## Search among crystals of space group R3m for a crystal with a given transverse speed of sound

Which of 11 crystals of space group R3m has a transverse speed of sound of 2.13 km/s within 0.04 km/s? The transverse speed of sound is calculated with Stillinger-Weber in LAMMPS, one candidate at a time.

The mean atomic mass of each candidate is already known:

```
candidate    mean atomic mass (u)
Zn3Hg2S5                    75.76
Zn3Hg2Se4S                  94.53
Zn5SeS4                     53.41
Hg5Te2Se2S                 144.82
Zn3Cd2Te2S3                 77.23
Hg5Te4S                    154.54
Cd5Hg2TeS6                  91.66
ZnHgS2                      82.52
Zn4CdTe4Se                  96.33
Cd3HgTe3S                  119.08
Zn3Cd2Se4S                  76.89
```

The choice uses the trend found earlier for crystals of space group R3m: a higher mean atomic mass mostly comes with a lower transverse speed of sound. We start with Zn4CdTe4Se, whose transverse speed of sound comes out as 1.96 km/s. The value falls short of the target, so ZnHgS2, with a lower mean atomic mass of 82.52 u, comes next and gives 2.14 km/s. The search therefore ends here, with this crystal as the one sought.